**Determination of the pressure at which Nb2Pb4O9 (P-3m1) attains a specified mean nearest-neighbour distance**

For Nb2Pb4O9 (P-3m1), the pressure is to be found at which the mean nearest-neighbour distance equals 2.0952 Å within 0.0020 Å. Runs are made with SCAN in VASP. Calculations are available only at the settings 0, 2, 4 and 8 GPa.

A first calculation is made at 0 GPa, with the result 2.1130 Å. A value that is too high has been obtained up to this point. Given that pressure usually brings the atoms closer together, the next run is made at 2 GPa. The result is 2.1070 Å.

On a straight line through the last two results the target lies near 5.9 GPa. This is approximated by 4 GPa, which gives 2.1006 Å. The direction is correct, but a larger step is needed. At 8 GPa, a value of 2.0902 Å is found. The results for 4 GPa and 8 GPa, two adjacent settings, bracket the target of 2.0952 Å, yet neither lies within the tolerance, so no setting can be given. Of the two, 8 GPa comes closest, with 2.0902 Å. The target is reached at about 6.1 GPa when a straight line is drawn between the two results.